What biaxial strain in the (001) plane brings the density of Ga3Fe (P4_2/mnm) to 6.85 g/cm³, within 0.01 g/cm³? This was settled by calculations with PBE, using GPAW. Only -1, 0, +1 and +2 % are available as settings for these runs.

A value of 6.65 g/cm³ was obtained from the first run, at +2 %. The run so far gave a value that is too low, and stretching a crystal usually lowers its density. This points towards 0 %, which was run next and gave 6.78 g/cm³. A straight line through the last two results gives about -1.1 % for the target. The nearest available setting is -1 %, which gave 6.85 g/cm³. The tolerance is met by this value, so the search was concluded.